### Locating, among crystals of space group P-4m2 that contain nitrogen, a crystal of given volume per atom

Which of 9 crystals of space group P-4m2 that contain nitrogen reaches a volume per atom of 10.48 Å³, within 0.40 Å³? To answer this, I computed the volume per atom of one candidate at a time with PET-OMat-S in UPET.

The following table lists the mean atomic mass, already known for every candidate.

```
candidate,mean atomic mass (u)
CsLiSnN2,57
InAlN2,42
VFeN2,34
GaIn5N6,61
Ti8N5,35
Sr3Zr3In2N2,79
Li12CrMoN8,16
RbTiCuN2,45
Pt2NCl,110
```

For crystals of space group P-4m2 that contain nitrogen, previous results indicate that the volume per atom is mostly larger when the mean atomic mass is higher. This guided my selection.

1. My first calculation was for Li12CrMoN8, giving 9.57 Å³.
2. With the result too low, I selected Ti8N5, which has a higher mean atomic mass of 35 u. It yielded 11.70 Å³.
3. A straight line through the last two results puts the target at a mean atomic mass of about 24 u. Of the remaining candidates, VFeN2 comes closest, at 34 u, and it gave 10.22 Å³.

This crystal is therefore the one I was looking for.